The question is which of 11 crystals that contain arsenic has a Debye temperature of 391.9 K, within 9.0 K. The Debye temperature is calculated with rev-vdW-DF2 in CP2K, one candidate at a time. For each candidate the mean nearest-neighbour distance is known from earlier calculations and appears in the following table.

```
candidate           mean nearest-neighbour distance (Å)
CaHfAs2 (R-3m)                                     2.79
Al3AsP2 (I-4m2)                                    2.40
NbAs (I4_1md)                                      2.64
SrCaAsCl (Pmmm)                                    2.92
RuAsP (Pmn2_1)                                     2.36
In3AsP2 (I-4m2)                                    2.60
PtAs2 (Pa-3)                                       2.49
K2CuAsCl6 (Fm-3m)                                  2.68
Al3SbAs2 (Imm2)                                    2.51
AlAs (zinc blende)                                 2.48
WAs2 (I4/mcm)                                      2.60
```

Earlier results for crystals that contain arsenic show that those with a larger mean nearest-neighbour distance mostly have a lower Debye temperature. The choice of candidate follows this rule.

Starting with PtAs2, the result is 356.4 K.

Since the result is too low, Al3AsP2 is taken next, with its smaller mean nearest-neighbour distance of 2.40 Å. It gives 475.5 K.

A linear estimate from the last two results places the target near a mean nearest-neighbour distance of 2.46 Å. The closest remaining candidate is AlAs (2.48 Å), which gives 386.1 K.

This is the crystal in question, and no further candidates need be examined.